**How to screen crystals of three elements for a target Debye temperature**

Using PET-MAD-S 1.6 in UPET 0.3.1, we will calculate the Debye temperature of 12 crystals of three elements one by one until we find one at 251.2 K, allowing a deviation of 20.0 K.

Here is the volume per atom of every candidate, taken from earlier calculations:

```
candidate         volume per atom (Å³)
Ga2InN3 (Immm)                  10.490
GaInN2 (P3m1)                   13.443
ZnSiN2 (P3m1)                   10.431
HfNbN2 (Cm)                     11.268
Cu4SbAs (P4mm)                  15.104
WMoC (P2_12_12)                 12.438
Al5AgTe8 (F-43m)                28.322
CaCuN (P6_3/mmc)                13.384
Hf4CN3 (Pm-3m)                  11.850
Cd8Se5S3 (C2/m)                 21.874
HgPbS2 (P4/mmm)                 24.081
Zr3Hf2N5 (R-3m)                 11.959
```

Here a trend helps: among crystals of three elements, a larger volume per atom mostly goes with a lower Debye temperature, according to earlier results. This guides which candidate to try next. We begin with CaCuN. Its calculated Debye temperature is 453.2 K. The value lies above the target. A crystal with a larger volume per atom is therefore next: HgPbS2, whose volume per atom is 24.081 Å³. It gives 201.2 K. A straight line through the last two results puts the target at a volume per atom of about 21.959 Å³. Among the crystals left, Cd8Se5S3 comes nearest (21.874 Å³), and it gives 262.9 K. That value is close enough to the target of 251.2 K, and this crystal is the one the search was after. It took three runs.